This memo records a search for the strain along [1-100] under uniaxial stress at which WMoS4 (P-6m2) has a uniaxial stress of -4.627 GPa, within 0.500 GPa, using PBE+D3(BJ) in VASP. Runs are available only at the following settings: -2, -1, +1 and +2 %.

The search starts at +2 %, which gives 4.314 GPa. The current value is too high. Since more stretching needs more tensile stress, the next run uses +1 %. It gives 2.203 GPa.

From a straight line through the two latest results, the target falls at roughly -2.2 %. The closest available setting is -2 %. It yields -4.883 GPa. The run at -2 % gives -4.883 GPa, which meets the target of -4.627 GPa. Total: three runs.